Aim: find the thickness of a film with (10-10) faces at which CdS (wurtzite) has a surface energy of 0.431 J/m² (tolerance 0.004 J/m²). Method: PBE+D3(BJ), run in CP2K. Only 3.6, 7.1, 10.7 and 14.3 Å can be run, and nothing else is available.

First run at 14.3 Å: 0.518 J/m².

An end setting was used first and its value is too high. Only one side is left to search, and 10.7 Å comes next, with 0.514 J/m².

Still short of the target after the last step, so further in the same direction, to 7.1 Å. Result: 0.498 J/m².

Not there yet, though the trend is right. The run at 3.6 Å gives 0.430 J/m².

That meets the target of 0.431 J/m² within tolerance. No further runs needed.